For MgO (rock salt), I searched for the pressure that gives a density of 3.72 g/cm³ within 0.01 g/cm³, using calculations with PET-OMat-S+D3(BJ) in UPET. My calculations are limited to the settings 0, 3, 6 and 12 GPa.

For a starting point I chose 0 GPa. This gave 3.58 g/cm³. The value so far was too low. Since pressure raises the density, I moved to 3 GPa, which gave 3.65 g/cm³. A linear estimate from the last two runs put the target at about 6.0 GPa. I could not use that value exactly, so I ran 6 GPa instead and obtained 3.72 g/cm³. That is close enough to the target of 3.72 g/cm³, and the search ended after three runs.

I have collected every run in the following table, keeping the order in which they were done.

```
pressure (GPa)  density (g/cm³)
0                          3.58
3                          3.65
6                          3.72
```